We wish to identify which of 11 crystals that contain lithium comes within 3 GPa of a shear modulus of 21 GPa. Each candidate is calculated separately in MACE 0.3.16 with MACE-MPA-0.

Earlier calculations have already given the formation energy of every candidate. These values are collected in the following table.

```
candidate    structure  formation energy (eV/atom)
LiTa2AgO6          R-3                       −2.49
Li4Ru3MoP4        Amm2                       −0.59
Ca3Li3CdPb        R-3m                       −0.14
LiGaO2          P4/mmm                       −1.94
Ca3Li3SbAsP        P-6                       −0.98
Li4CdRh2Pb         R3m                       −0.27
LiLa5Si4          Amm2                       −0.53
LiAu2N          P4/mmm                        0.21
Li7Mg            P-6m2                       −0.01
Li6ZnCd           R-3m                       −0.14
Li3Mg2            C2/m                       −0.04
```

To choose among the candidates, we can draw on earlier results for crystals that contain lithium. In these, crystals with a higher formation energy mostly have a lower shear modulus.

1. The first candidate is Li7Mg, with a calculated shear modulus of 5 GPa.
2. The result falls short of the target. Following the rule of thumb, we move to a lower formation energy and calculate Li4CdRh2Pb, whose formation energy is −0.27 eV/atom. The result is 19 GPa.

This meets the target: Li4CdRh2Pb gives 19 GPa. The search required two runs.